### Which of the crystals that contain caesium has the wanted band gap

Which of 15 crystals that contain caesium has a band gap of 2.62 eV, within 0.20 eV? We calculate the band gap for one candidate at a time with HSE06@PBE in GPAW. The geometries come from an earlier relaxation with r2SCAN. We already have the mean atomic mass for all candidates. The table lists it.

```json
[
  {"candidate": "CsKSnH6O6", "structure": "R3", "mean atomic mass (u)": 26.2},
  {"candidate": "Cs5Rb6NaO12", "structure": "Pmm2", "mean atomic mass (u)": 58.0},
  {"candidate": "CsGaS2", "structure": "C2/c", "mean atomic mass (u)": 66.7},
  {"candidate": "CsAlSiO4", "structure": "P6_3", "mean atomic mass (u)": 36.0},
  {"candidate": "CsI", "structure": "rock salt", "mean atomic mass (u)": 129.9},
  {"candidate": "CsYHgSe3", "structure": "Cmcm", "mean atomic mass (u)": 109.9},
  {"candidate": "Cs3AuTe", "structure": "P6_3/mmc", "mean atomic mass (u)": 144.7},
  {"candidate": "CsAlBr2Cl2", "structure": "R3m", "mean atomic mass (u)": 65.1},
  {"candidate": "CsAuSe", "structure": "Cmcm", "mean atomic mass (u)": 136.3},
  {"candidate": "Cs2AgBiI5Br", "structure": "I4mm", "mean atomic mass (u)": 129.7},
  {"candidate": "Cs2ZnBr4", "structure": "Pnma", "mean atomic mass (u)": 93.0},
  {"candidate": "Cs2NaBiCl6", "structure": "Fm-3m", "mean atomic mass (u)": 71.0},
  {"candidate": "Cs2SnF6", "structure": "Fm-3m", "mean atomic mass (u)": 55.4},
  {"candidate": "Cs2ZrI6", "structure": "Fm-3m", "mean atomic mass (u)": 124.3},
  {"candidate": "CsAsI4", "structure": "Cmmm", "mean atomic mass (u)": 119.2}
]
```

In crystals that contain caesium, a higher mean atomic mass tends to come with a smaller band gap. Earlier results show this, and it steers the next pick. First comes CsGaS2, with a result of 4.25 eV. This lies above the target. We move to a higher mean atomic mass and pick Cs2ZnBr4 (93.0 u). It gives 5.06 eV. Cs2ZnBr4 breaks the rule, since its result moved away from the target. The mean atomic mass alone does not decide. We continue. We need to come down, so we choose Cs3AuTe, whose mean atomic mass is higher, at 144.7 u. This gives 2.67 eV. So this crystal is the one. The search took three runs.